**Screening crystals that contain antimony for a target mean nearest-neighbour distance**

The target was a mean nearest-neighbour distance of 2.78 Å, within 0.05 Å. The candidates were 15 crystals that contain antimony. I calculated one at a time, with SevenNet-l3i5 in SevenNet. Here are the candidates with their known mean atomic masses:

```
candidate	structure	mean atomic mass (u)
CdSiSbAs	I2_12_12_1	84.29
AlFe3Ni3Sb	Amm2	61.54
Mn2Sb	P4/nmm	77.21
TaMoSb2O8	I-4	54.03
MnFeSb2O6	R3	45.03
La4BiSb	Cmmm	147.73
Ga6Sb3As2P	P31m	80.37
SnSb	Pmna	120.23
NaFe2Sb2	I4/mmm	75.64
Y2V2AlSb	Amm2	71.41
Al3SbAsP	Cm	51.43
SrCa2Sb2	P-3m1	82.26
Ga3SbAs2	P3m1	80.13
ZnSiSbAs	R3m	72.54
GeSb2S4	R-3m	63.48
```

Earlier results help here. For crystals that contain antimony, those with a higher mean atomic mass mostly show a larger mean nearest-neighbour distance. So the mean atomic mass guides the search.

I started with Al3SbAsP, which gave 2.47 Å. That falls short. A crystal with a higher mean atomic mass should help, so I ran Y2V2AlSb, whose mean atomic mass is 71.41 u. It gave 2.77 Å. This one fits, so I stopped here.